# Crystals that contain aluminium: locating a target formation energy

Among 12 crystals that contain aluminium, the one sought has a formation energy of -0.66 eV/atom, allowing 0.08 eV/atom. Its formation energy is obtained candidate by candidate with PBE in the unnamed plane-wave code.

From earlier calculations, the volume per atom of every candidate is already known:

| candidate | volume per atom (Å³) |
|---|---|
| AlIn3Sb4 (Cm) | 34.80 |
| AlGaTeO6 (P-42_1m) | 10.40 |
| TaAlSn2O6 (P4/mmm) | 12.33 |
| LaNbAlPbO6 (P4_2/mmc) | 12.41 |
| Al4CoCu2Ir (Cmm2) | 13.12 |
| AlGaBAs3 (P3m1) | 20.33 |
| AlGa5N6 (R3) | 11.57 |
| Al2CuAg (P2/m) | 15.40 |
| NbAl2Mo3N6 (P3m1) | 9.63 |
| Al2Ga8Sb6AsP3 (P1) | 26.28 |
| TiNbAl2Co4 (R-3m) | 12.85 |
| AlInSbAs (R3m) | 29.68 |

Among crystals that contain aluminium, a larger volume per atom has mostly gone with a higher formation energy in earlier results, and the search uses this to choose. The search opens with Al2CuAg, whose formation energy comes out as -0.05 eV/atom. Too high a value calls for a smaller volume per atom. The candidate NbAl2Mo3N6, with 9.63 Å³, is calculated next and gives -0.61 eV/atom. This is the crystal the search was looking for, found after two runs.